**Which pressure gives AlCuO2 (R-3m) the wanted volume per atom**

I looked for the pressure that brings the volume per atom of AlCuO2 (R-3m) to 9.435 Å³, within 0.020 Å³, using LDA in Quantum ESPRESSO and trying one setting after another. Bear in mind that the calculations can be set up at 0, 2, 4, 6 and 8 GPa and at no other settings.

My starting point was 0 GPa, and the result there was 9.636 Å³. Since the value was too high and pressure lowers the volume per atom, the sensible next step was 4 GPa. It gave 9.441 Å³. Since this lies within the tolerance, the search was complete after two runs.